Matching a required minimum direct gap within crystals of three elements

Among 12 crystals of three elements, one with a minimum direct gap of 1.823 eV, within 0.090 eV, is sought. Calculations use HSEsol in VASP 6.6.1, one candidate per run. Structures: relaxed in advance with rev-vdW-DF2, not with the method used for these values.

The candidates and their known mean atomic mass values are as follows.

```
candidate         mean atomic mass (u)
AlB5N6 (Pm)                      13.76
PbSb2Te4 (R-3m)                 137.30
ZnSnSe2 (P-6m2)                  85.51
PdSeS (Pca2_1)                   72.48
PdPtSe4 (P2_1/c)                102.90
Ge2Sb2S5 (P-3m1)                 61.01
MgSn3O4 (I4mm)                   55.55
GeSnO2 (Pmn2_1)                  55.83
CdPbTe2 (P-3m1)                 143.70
GeBi4Te7 (P-3m1)                150.15
CdSnO2 (P4/nmm)                  65.78
GeBi2Te4 (R-3m)                 143.00
```

The choice of candidate follows a trend seen in earlier results for crystals of three elements. There, a higher mean atomic mass mostly comes with a smaller minimum direct gap. The search starts with ZnSnSe2, which gives 0.824 eV. The result is below the target, so the next candidate has a lower mean atomic mass: GeSnO2, at 55.83 u. It gives 2.815 eV. From a straight line through the two latest results, the target corresponds to a mean atomic mass of about 70.62 u. The next candidate is PdSeS, at 72.48 u, with a result of 1.365 eV. A straight line through the last two results places the target at a mean atomic mass of about 67.22 u. Of the remaining candidates, CdSnO2 is nearest, at 65.78 u, and gives 1.847 eV. This crystal meets the target of 1.823 eV within tolerance. The search ends after four runs.